For V3Co (Pm-3n), where does the mean nearest-neighbour distance hit 2.362 Å, to within 0.001 Å, as we vary the biaxial strain in the (110) plane? We find out with r2SCAN in the unnamed code. Keep in mind, though, that runs are possible at -2, -1, 0, +1 and +2 % and nowhere in between.

First we try 0 %. That gives 2.376 Å.

The value so far is too high, and since stretching a crystal usually moves its atoms apart, the next setting to try is −1 %, which gives 2.362 Å.

That is close enough, and with two runs made the search is finished.